**Adjusting pressure to set the change in volume per atom of Cu2SeS (P3m1)**

The question was at which pressure the change in volume per atom of Cu2SeS (P3m1) reached -14.2 %, within 0.5 %. It was answered with PBE calculations in VASP. Runs were available for 5, 10, 15 and 20 GPa, and only for these.

Starting at 20 GPa, the calculation returned -16.8 %.

With the first run at the end of the range and its value too low, only one direction was left to search. The run at 10 GPa followed and returned -10.4 %.

The straight line through the last two points crossed the target at about 15.9 GPa. At 15 GPa, the nearest setting, the result was -13.9 %.

This was within the tolerance, and the search ended after three runs.

Every run mentioned above appears in the table that follows, ordered as it was carried out.

| pressure (GPa) | change in volume (%) |
|---|---|
| 20 | -16.8 |
| 10 | -10.4 |
| 15 | -13.9 |